We search 12 crystals that contain antimony for a band gap of 4.885 eV, within 0.200 eV, calculating one candidate at a time with B3LYP in VASP. Before these calculations, the structures were relaxed with PBE+D3(BJ), which is not the method used for the values themselves.

Each candidate's mean atomic mass is known already. These values are listed below.

```
candidate          mean atomic mass (u)
Sb2O3 (P2_1/c)                    58.30
ScSbTeSe2 (R3m)                   90.45
BiSb3Te3Se3 (R3m)                119.40
CuSbS2 (Pnma)                     62.36
Sb4Se3S3 (P2/m)                   82.01
Sb2IBrO2 (P4mm)                   80.39
CuSbTe2 (Pnma)                   110.13
SbAsO3 (P2_1/c)                   48.94
CuSbSe2 (Pnma)                    85.81
Sb3As5O12 (P1)                    46.59
Sb3AsO6 (P2_1)                    53.62
Bi4Sb2Te9 (C2/m)                 148.52
```

Among crystals that contain antimony, a higher mean atomic mass has mostly gone together with a smaller band gap in earlier results. This trend, which we apply only within crystals that contain antimony, guides our choice.

1. The first candidate is CuSbSe2, whose band gap comes out at 1.611 eV.
2. Since the result is below the target, we turn to a crystal with a lower mean atomic mass, namely Sb3As5O12 (46.59 u). It gives 4.805 eV.

We have therefore found the crystal in question and can stop here.